This memo tracks a search through 9 crystals of space group P4/nmm for a density of 8.255 g/cm³, within 0.100 g/cm³. Each candidate is run separately with PBE in VASP. Each candidate's mean atomic mass is known beforehand and is listed here.

```
candidate  mean atomic mass (u)
LaMgBN                     47.0
VAlN                       30.6
PdSiGe                     69.0
CeAsS                      82.4
BaClF                      63.9
CoNiSn4                    98.7
NbAsO5                     35.4
Cu2Sb                      83.0
AlRuN                      47.4
```

Within crystals of space group P4/nmm, the density is mostly higher when the mean atomic mass is higher, based on earlier results. We lean on that here. Starting with VAlN, we get a density of 4.454 g/cm³. Below target, so on to Cu2Sb, where the mean atomic mass is higher (83.0 u). It gives 8.266 g/cm³. This is the crystal we were looking for, so the search stops after two runs.